The search looked for a formation energy of -0.55 eV/atom, within 0.10 eV/atom, among 13 crystals of 5 elements. Each candidate was calculated in turn in SevenNet at the SevenNet-l3i5 level.

Values of mean nearest-neighbour distance from earlier calculations were available for all candidates and are given below.

```
candidate,structure,mean nearest-neighbour distance (Å)
AlGaAg2As2I2,C2,2.5330
BaSr3Nb2Al2O12,I4mm,2.1177
BaSrTiSnO6,F-43m,2.1742
NaLaTiSnO6,P4mm,2.1212
LaScAlBiO6,I-4,2.0469
BaSrTiSnO6,I-4,2.1544
K3Ta2NbB2O12,Amm2,1.8591
BaCaGaRuO6,F-43m,2.1507
Ba4ZrHfPb2O12,I4/mmm,2.2950
TaNb3Zn2Ge4Sb2,I4mm,2.7292
LuScAlBiO6,R3,2.0411
Sc2TaNbFe2Ru2,P4mm,2.6728
MnAl5Co2NiPt,Pm,2.4869
```

The choice of candidates followed earlier results for crystals of 5 elements, in which a larger mean nearest-neighbour distance mostly came with a higher formation energy.

The first candidate was LuScAlBiO6, whose formation energy came out as -2.75 eV/atom. The value lay below the target, so AlGaAg2As2I2, with a larger mean nearest-neighbour distance (2.5330 Å), followed. It gave -0.22 eV/atom. From the last two results, a straight line gave a mean nearest-neighbour distance of about 2.4688 Å for the target. MnAl5Co2NiPt, at 2.4869 Å, was the nearest remaining crystal and gave -0.67 eV/atom. After three runs, the search ended without a match. The results so far and the rule that guided the search placed the mean nearest-neighbour distance of the wanted crystal between 2.4869 Å and 2.5330 Å, but none of the untried candidates fell in that range. The closest result was that of MnAl5Co2NiPt, at -0.67 eV/atom.